Calculations with LDA in VASP are used to find the biaxial strain in the (110) plane at which TiN (rock salt) has a mean nearest-neighbour distance of 2.0564 Å, within 0.0020 Å. Only the settings -1.5, 0, +1.5 and +3 % are supported for runs.

The search starts at 0 %, where the result is 2.0882 Å. The result is too high, and because stretching a crystal usually moves its atoms apart, the search moves to -1.5 %. This run gives 2.0569 Å. This value is close enough to the target, and the search stops here.